I want to know at what biaxial strain in the (0001) plane the density of SiGe3 (P3m1) comes to 4.51 g/cm³, within 0.01 g/cm³, and I determine this from Tersoff calculations run in LAMMPS 22 Jul 2025. For this check, calculations are possible at 0, +1, +2 and +3 % only, and I cannot add intermediate settings.

At 0 % the result is 4.66 g/cm³. It is known that stretching a crystal usually lowers its density. The value I have is too high, so I stepped to +2 % on the appropriate side and obtained 4.51 g/cm³. This value is acceptable, and I stopped the search.